Candidates: 10 crystals that contain tellurium. Target: a minimum direct gap of 1.41 eV, within 0.04 eV. Method PBEsol, code GPAW, one candidate per run.

Candidates and their formation energy, from prior calculations:

```
candidate    structure  formation energy (eV/atom)
Cs2TeI6          Fm-3m                     -1.0573
Mg3HgTeS3           Cm                     -0.9959
ZnAl2Te2Se2         C2                     -0.5801
Mg5ZnTe6          P31m                     -0.7431
Te8S                C2                      0.0063
HgPb2Te2S         P3m1                     -0.1699
NaAuTe4           P2/c                     -0.2259
CdPb5Te6          C2/m                     -0.3376
W3TeO12           Amm2                     -1.8557
GeTeO4            Cmmm                     -1.2140
```

Earlier results for crystals that contain tellurium show that those with a higher formation energy mostly have a smaller minimum direct gap. This guides the choice.

The first candidate is GeTeO4, with a calculated minimum direct gap of 1.59 eV. Too high. The next choice is Cs2TeI6, whose formation energy is higher at -1.0573 eV/atom. It yields 1.51 eV. A straight line through the last two results puts the target at a formation energy of about -0.8614 eV/atom. Of the remaining candidates, Mg5ZnTe6 comes nearest, with -0.7431 eV/atom. It gives 2.15 eV. With Mg5ZnTe6, the result went the wrong way, so the formation energy is not all that counts. The search goes on from here. Since the value is above the target, a candidate with a higher formation energy follows: Te8S, at 0.0063 eV/atom. Result: 0.18 eV. The straight line through the last two results reaches the target at a formation energy of about -0.4616 eV/atom, and ZnAl2Te2Se2 (-0.5801 eV/atom) is closest among those left. It gives 1.41 eV. This is the crystal that was looked for, after five runs.